The strain along [0001] under uniaxial stress is sought at which Be2CdHgS4 (P3m1) has a band gap of 1.82 eV within 0.02 eV. Each run is an HSE06@PBE calculation in GPAW. The crystal structures were relaxed beforehand with PBEsol. Runs can be performed at -1.5, -0.75, 0, +0.75 and +1.5 % and at no other setting.

Starting at −0.75 % gives 1.98 eV. Too high, with no direction known from one run. A second run at +0.75 % gives 1.81 eV. The target 1.82 eV is met within the tolerance, which ends the search after two runs. Interpolated between runs, 1.82 eV corresponds to about +0.662 %.